Screening crystals that contain gallium for a chosen effective electron mass

This part of the report searches 10 crystals that contain gallium for one with an effective electron mass of 0.198 mₑ, within 0.030 mₑ, and the effective electron mass of each candidate is calculated in turn with PBEsol in VASP. The following table summarises the minimum direct gap of each candidate as known from earlier calculations.

| candidate | structure | minimum direct gap (eV) |
|---|---|---|
| Sc4GaInN6 | C2/m | 1.503 |
| Ga5As4P | I-4m2 | 0.670 |
| ScGaCu2O4 | P312 | 1.640 |
| Sc2GaN3 | I4/mmm | 0.377 |
| GaHO2 | Pnma | 3.610 |
| Al2GaIn2As5 | Cm | 0.551 |
| GaAuO3 | Cc | 1.369 |
| TaGaO4 | P2/c | 3.610 |
| Li3AlGa2O6 | P-31m | 4.705 |
| ScGa4InN6 | P3m1 | 0.986 |

Earlier results for crystals that contain gallium show that those with a larger minimum direct gap mostly also have a larger effective electron mass, and this trend was used to guide the choice of candidates.

Starting with TaGaO4, the effective electron mass comes out as 0.911 mₑ.

The value is above the target, so the search moves to a candidate with a smaller minimum direct gap. This is Sc4GaInN6, whose minimum direct gap is 1.503 eV, and it gives 0.401 mₑ.

From a linear estimate based on the last two results, the target lies at a minimum direct gap of about 0.664 eV. I therefore chose Ga5As4P, the nearest remaining candidate with 0.670 eV, which gives 0.041 mₑ.

The last two results give a straight line that reaches the target at a minimum direct gap of roughly 1.033 eV, and ScGa4InN6, whose minimum direct gap of 0.986 eV is nearest among those left, gives 0.182 mₑ.

That is within the tolerance, which identifies this crystal as the one being searched for.